The task is to find, among 16 films with (010) faces that contain arsenic, one with a density of states near the Fermi level of 0.448 states/eV per atom ± 0.020 states/eV per atom. Candidates are calculated one by one with PBE in GPAW 26.7.0.

The table below gives the mean nearest-neighbour distance of each candidate, taken from earlier calculations.

```
candidate	crystal structure	film	mean nearest-neighbour distance (Å)
TaNbAsP(010)	Imm2	5.2 Å	2.507
Mo2AsP(010)	Pmc2_1	12.8 Å	2.439
Cs2ZrAsP(010)	Immm	10.7 Å	2.945
Ba6AlIn2As3(010)	–	8 Å, In at the surface	3.062
Lu2Al2InAs(010)	Amm2	4.2 Å	2.824
Nb2AsP(010)	Imm2	5.2 Å	2.517
Ba6AlSn2As3(010)	–	8 Å, Sn at the surface	3.080
TiAlAs(010)	Fdd2	6.7 Å	2.621
Nb3AsP2(010)	Imm2	5.1 Å	2.478
Ba2AlAs(010)	Amm2	7.6 Å	3.024
CuAsS(010)	Pnma	7.7 Å	2.264
Ba6AlGa2As3(010)	–	8 Å, Ga at the surface	3.024
Ru2AsP(010)	Pmc2_1	13.0 Å	2.296
Ta2AsP(010)	Imm2	8.5 Å	2.537
Ga2As(010)	–	12 Å, As at the surface	2.585
Nb3W3Si8As4(010)	–	12 Å, As at the surface	2.627
```

Earlier results on films with (010) faces that contain arsenic give a trend. Where the mean nearest-neighbour distance is larger, the density of states near the Fermi level is mostly higher. The choice of candidate follows it.

The first candidate is Cs2ZrAsP(010). Its density of states near the Fermi level comes out at 0.903 states/eV per atom. This is above the target. A candidate with a smaller mean nearest-neighbour distance is needed, and Mo2AsP(010) (2.439 Å) is chosen. It gives 0.626 states/eV per atom. The result is above the target, so a crystal with a smaller mean nearest-neighbour distance comes next. This is CuAsS(010), with 2.264 Å. Its result is 0.318 states/eV per atom. The linear estimate from the last two results is a mean nearest-neighbour distance of about 2.338 Å. Among the remaining candidates, Ru2AsP(010) is nearest, with 2.296 Å. The result is 0.509 states/eV per atom. Nothing was found in four runs. By the search rule and the results so far, the mean nearest-neighbour distance of the wanted crystal lies between 2.264 Å and 2.296 Å. No candidate left to try falls there. The closest was Ru2AsP(010)'s, 0.509 states/eV per atom.